# Finding the biaxial strain in the (0001) plane that gives Cr2Se3 (R-3) a chosen density

The target is a density of 5.38 g/cm³ for Cr2Se3 (R-3), with a tolerance of 0.01 g/cm³. Runs with PBE in GPAW are made at different values of the biaxial strain in the (0001) plane until it is met. Calculations are available only at -1.2, 0, +1.2 and +2.4 %.

Starting at 0 %, the calculation returns 5.53 g/cm³. Because stretching a crystal usually lowers its density, the search can respond to a value that is too high in a definite way. It continues with +1.2 %. That run gives 5.46 g/cm³.

A straight line through the last two runs reaches the target at about +2.6 %. The nearest available setting is +2.4 %, which gives 5.38 g/cm³. This lies within the tolerance of the target, and the search ends.